# Setting shear strain between [001] and [100] for a target maximum zone-centre phonon frequency without LO shift in B3PN2 (Imm2)

This entry seeks the shear strain between [001] and [100] at which B3PN2 (Imm2) has a maximum zone-centre phonon frequency without LO shift of 982.78 cm⁻¹. A deviation of 0.20 cm⁻¹ is accepted. The runs use GFN1-xTB in tblite. Only the settings 0, +1.5, +3 and +4.5 % are available for runs.

A first calculation at 0 % yields 982.06 cm⁻¹. The opening run used the extreme setting at one end. Its value lay below the target. The remaining candidates all lie on one side of it. Of these, +1.5 % comes next. It yields 982.32 cm⁻¹. Drawing a straight line through the last two results gives about +4.2 %. The closest setting available is +4.5 %. It yields 992.40 cm⁻¹.

Between +1.5 % and +4.5 % the value passes the target. The setting +3 % is tried next. It yields 982.85 cm⁻¹. The result matches the target of 982.78 cm⁻¹ within the tolerance. The search stops after four runs. By interpolation, the value of 982.78 cm⁻¹ lies at about +2.80 %.

Table of runs, in order of calculation:

| strain (%) | max. phonon at Γ, no LO shift (cm⁻¹) |
|---|---|
| 0 | 982.06 |
| 1.5 | 982.32 |
| 4.5 | 992.40 |
| 3 | 982.85 |